Find, among 11 crystals of four elements, one with an effective electron mass of 0.366 mₑ within 0.020 mₑ. Each candidate is calculated in turn with PBEsol in the unnamed code.

Start from minimum direct gap, known for each candidate from earlier calculations.

| candidate | minimum direct gap (eV) |
|---|---|
| MgZnHgTe3 (Imm2) | 0.67 |
| Cs2TaNbO6 (P4/mmm) | 1.34 |
| YMg2TaO6 (P4/mmm) | 0.53 |
| Al2GaIn3N6 (Cm) | 0.65 |
| LiMg2InS4 (I-42m) | 2.65 |
| MgZn3C4N8 (R-3m) | 2.53 |
| MgZnCd2S4 (Pm) | 1.65 |
| MgZnSn2O6 (R3) | 2.08 |
| SnPbB2O6 (R-3) | 3.87 |
| TaPb2BiO6 (I4/m) | 1.80 |
| Mg2SiSnO6 (R3) | 3.64 |

Guide: in earlier results for crystals of four elements, the effective electron mass is mostly larger where the minimum direct gap is larger.

We start with SnPbB2O6: 0.504 mₑ.

The result is above the target, so we move to a smaller minimum direct gap and take LiMg2InS4, at 2.65 eV. Result: 0.296 mₑ.

Since the value is too low, Mg2SiSnO6 follows, its minimum direct gap being larger at 3.64 eV. It yields 0.374 mₑ.

This is the one looked for. It agrees with 0.366 mₑ within the tolerance.